On locating a prescribed change in volume per atom among gallium-doped crystals that contain oxygen

Among 11 gallium-doped crystals that contain oxygen, a crystal is sought whose change in volume per atom is 2.5 %, to within 0.2 %. For this purpose the change in volume per atom is calculated candidate by candidate with MACE-MPA-0 using MACE. For each candidate, the distance to the site's neighbours has already been calculated. The values are given below.

```
candidate  crystal structure                      defect  mean distance to neighbours (Å)
MnAl2O4               spinel  Ga-doped, cell of 28 atoms                             2.03
Ti2FeCuO6                 R3  Ga-doped, cell of 40 atoms                             2.05
Co2SiO4               spinel  Ga-doped, cell of 28 atoms                             1.89
SiO2                  P6_322  Ga-doped, cell of 36 atoms                             1.82
HfSn3O8                 P2/m  Ga-doped, cell of 24 atoms                             2.02
TiSiO4                  P321  Ga-doped, cell of 36 atoms                             1.83
MgZnO2                  P3m1  Ga-doped, cell of 36 atoms                             1.91
ZrHfSi2O8                I-4  Ga-doped, cell of 24 atoms                             1.87
TiCdAg2O4              P-3m1  Ga-doped, cell of 32 atoms                             2.08
SnSiO4                C222_1  Ga-doped, cell of 24 atoms                             1.84
Mg2SiO4                 Imma  Ga-doped, cell of 28 atoms                             2.09
```

In earlier results for gallium-doped crystals that contain oxygen, the change in volume per atom mostly falls as the distance to the site's neighbours rises, a larger distance to the site's neighbours going with a smaller change in volume per atom. This trend guides the selection.

For the first candidate, Ga-doped TiCdAg2O4, the calculation gives 0.0 %.

The value is too low. The next candidate is therefore Ga-doped MgZnO2, whose distance to the site's neighbours is smaller, at 1.91 Å, and for which 0.5 % is obtained.

A crystal with a smaller distance to the site's neighbours is needed because the last value is too low. The choice falls on Ga-doped SiO2 (distance to the site's neighbours 1.82 Å), which gives 2.5 %.

Since this value lies within the tolerance, the crystal is identified as the one that was sought, three runs having been made in all.